The task is to find, among 11 crystals of space group P-3m1 that contain silicon, one with a density of states near the Fermi level of 0.186 states/eV per atom (within 0.010 states/eV per atom). Candidates are calculated one by one using PBE in FLEUR.

The mean atomic mass of every candidate is already known and listed below.

```
candidate   mean atomic mass (u)
AlCo2Si2                    40.2
CoNi2Si6                    38.3
Ni3PtSi2                    71.2
Ni3PdSi2                    56.4
Ni3IrSi2                    70.7
Co2PdSi6                    43.6
SiSn                        73.4
Fe2Si                       46.6
Ni3RuSi2                    55.6
Co2NiSi6                    38.3
LiGa2AgSi2                  51.7
```

In earlier results for crystals of space group P-3m1 that contain silicon, the density of states near the Fermi level was mostly higher where the mean atomic mass was higher. This helps decide which candidate to try.

The first candidate is Fe2Si. Its density of states near the Fermi level comes out at 0.557 states/eV per atom. The last result sits above the target. Next comes CoNi2Si6, with its lower mean atomic mass of 38.3 u, and it gives 0.190 states/eV per atom. That matches 0.186 states/eV per atom within the tolerance, so this is our crystal.